Finding the share of W replaced by Mo that gives WC (WC type) a target mean nearest-neighbour distance

We looked for the share of W replaced by Mo that brings the mean nearest-neighbour distance of WC (WC type) to 2.1956 Å (tolerance 0.0004 Å), calculating with PBE in GPAW. Only 0, 33.3, 66.7 and 100 % can be used as settings for the runs.

At 0 % the result is 2.2064 Å. Starting from an extreme setting gave a value above the target. That leaves only the settings on one side, and 66.7 % comes next, at 2.1968 Å. Right direction, not far enough: the run at 100 % yields 2.1957 Å. That is within the tolerance of the target, so the search stops here.